**BaSe (rock salt): pressure required for a target minimum direct gap**

Aim: find the pressure at which BaSe (rock salt) has a minimum direct gap of 1.892 eV, within 0.010 eV. Calculations with LDA in Elk. Structures: relaxed with PBEsol before these calculations. Only the following settings are open for runs: 0, 0.5, 1 and 2 GPa.

Run 1, at 1 GPa, gives 1.925 eV. Above target. To find the direction, a second run at 0 GPa: 1.979 eV. From a linear estimate through the last two points, the target lies at about 1.61 GPa. The nearest setting available is 2 GPa, which gives 1.871 eV. The target 1.892 eV falls between the results of the neighbouring settings 1 GPa and 2 GPa. Neither is within tolerance. Best available: 2 GPa, 1.871 eV. By linear interpolation the target would be reached near 1.61 GPa.